The task is to find a minimum direct gap of 1.4 eV, within 0.1 eV, among 11 crystals of space group R-3m that contain oxygen. Candidates are calculated one at a time using PW91 in FLEUR MaX-R8.1. The crystal structures had been relaxed with PBEsol before these calculations.

The mean atomic masses of the candidates, known in advance, are:

```
candidate,mean atomic mass (u)
LiRhO2,35.46
NaRhO2,39.47
Mg3ZnO4,25.29
Mg3ZnSi2O8,23.03
LiCoO2,24.47
Mg3ZnSn2O8,35.98
NaCoO2,28.48
RhAgO2,60.69
CuRhO2,49.61
NaInO2,42.45
MgZnO2,30.42
```

Earlier results for crystals of space group R-3m that contain oxygen show that those with a higher mean atomic mass mostly have a smaller minimum direct gap. This guides the choice of candidates.

The first candidate is RhAgO2, and its minimum direct gap comes out as 0.8 eV. The value is short of the target, so we pick CuRhO2, whose mean atomic mass is lower at 49.61 u. The calculation gives 1.1 eV. A straight line through the last two results puts the target at a mean atomic mass of about 38.53 u. Of the remaining candidates, NaRhO2 comes nearest (39.47 u), and it gives 1.5 eV. That meets the target of 1.4 eV within the tolerance. The search ends here, after three runs.